At what biaxial strain in its plane does the electron affinity of CdI2 (single layer) reach 4.039 eV, within 0.004 eV? To be settled by LDA calculations in GPAW. Possible settings for the runs: 0, +1, +2 and +3 % only.

The first calculation, at 0 %, comes out at 4.008 eV. A value below the target at the end of the range leaves only one direction open. The run with +2 % comes next and gives 4.066 eV. The last two runs, joined by a straight line, meet the target at roughly +1.1 %. Using +1 %, the nearest available, gives 4.037 eV. That meets the target of 4.039 eV within tolerance. No further runs needed.